# Screening crystals of space group R-3m for a target volume per atom

Among 9 crystals of space group R-3m, we search for one with a volume per atom of 16.77 Å³, within 0.70 Å³. Candidates are calculated one at a time with PBE in the unnamed plane-wave code.

For all candidates, the mean atomic mass is known beforehand:

| candidate | mean atomic mass (u) |
|---|---|
| Be2Si3 | 20.46 |
| Ta3S4 | 95.87 |
| Ti4Ta | 74.48 |
| W | 183.84 |
| BiSb4 | 139.20 |
| Hf | 178.49 |
| CdF2 | 50.14 |
| Mg2SO | 24.17 |
| BaCaTe2 | 108.15 |

In crystals of space group R-3m, earlier results link a higher mean atomic mass mostly to a larger volume per atom. This trend guides which candidate comes next.

The search begins with Be2Si3, at 12.82 Å³. To raise the result, Mg2SO is chosen for its higher mean atomic mass of 24.17 u. It gives 13.61 Å³. The result is too low. Next is CdF2, whose mean atomic mass is higher (50.14 u), giving 13.70 Å³. This is too low, so a crystal with a higher mean atomic mass is next: Ti4Ta, at 74.48 u. It gives 17.38 Å³. With the target of 16.77 Å³ met within tolerance, this crystal ends the search. In total, four runs were made.